**Setting the lattice parameter c of InAg3 (P-6m2) by share of Ag replaced by Au**

This search uses PBE in VASP 6.6.1 to find out at which share of Ag replaced by Au the lattice parameter c of InAg3 (P-6m2) comes to 9.4677 Å, within 0.0020 Å. Runs can be done only at 0, 3.7, 8.33 and 16.67 %, and at no other settings.

We start at 0 %, which gives 9.4972 Å. Run one used an extreme setting, and its value was too high. That leaves settings on one side only, and 3.7 % comes next, giving 9.4901 Å. Drawing a straight line through the last two results puts the target near 15.4 %. We run the nearest available setting, 16.67 %, and get 9.4632 Å. The target lies between the results at 3.7 % and 16.67 %, so the next run is at 8.33 %, between the two. It gives 9.4744 Å. None of the available settings works. Results for 8.33 % and 16.67 % lie on either side of 9.4677 Å, and there is no setting in between. Of the two, 16.67 % is closer at 9.4632 Å, and a straight-line estimate reaches 9.4677 Å at about 13.3 %.